Which of 11 sheets that contain iron has a work function of 7.046 eV, within 0.100 eV? To find out, I calculated the work function of the candidates one at a time with PBEsol in VASP. As a starting point, here are the mean nearest-neighbour distances of the candidates from earlier calculations.

| candidate | mean nearest-neighbour distance (Å) |
|---|---|
| CrFeO4 | 1.8810 |
| FeS | 2.1465 |
| Zn3FeBr8 | 2.5902 |
| Fe2TeSe | 2.4005 |
| Cr2FeNiO8 | 1.8754 |
| Cd2FeO6 | 1.9158 |
| FeTe | 2.5277 |
| V2FeO6 | 1.9066 |
| FeSe | 2.2765 |
| NbFeSe4 | 2.4231 |
| MgFeI2BrCl | 2.6100 |

The search was guided by a trend seen in earlier results for sheets that contain iron, namely that a larger mean nearest-neighbour distance mostly comes with a smaller work function. The first candidate was FeTe, for which the work function came out as 4.251 eV. The result being too low, the next candidate was CrFeO4, which has a smaller mean nearest-neighbour distance (1.8810 Å). It gave 7.035 eV. This crystal is therefore the one sought, found after two runs.